Which of these 16 crystals of space group P-6m2 has a formation energy of -2.235 eV/atom, to within 0.100 eV/atom? We find out by calculating candidates one after another with PBE in the unnamed code. The mean atomic mass of each candidate is already known and is listed below.

```
candidate    mean atomic mass (u)
Sr3BiP                      100.6
Ir4SiGe                     144.9
Au2PtIr                     195.3
Al4AsPO3                     29.1
Cu5Sn3                       84.2
HfNb3C2N2                    63.7
Al2CuAuO4                    47.3
Ni2PBr                       57.1
Co7Sn4                       80.7
La2ScGaO6                    48.8
Ca2BrCl3                     44.4
Na8Li3InPb4                  71.8
Sc2InCuO4                    41.5
Nb2SeS                       74.2
Cr3Fe3Sn2                    70.1
WMo3N4                       66.0
```

The choice is guided by earlier results for crystals of space group P-6m2, where a higher mean atomic mass usually came with a higher formation energy.

1. For the first candidate, Sr3BiP, the formation energy is -0.774 eV/atom.
2. That is too high, so we move to a crystal with a lower mean atomic mass: Ca2BrCl3, at 44.4 u. It gives -2.212 eV/atom.

The search is done, since this crystal is the match. Total: two runs.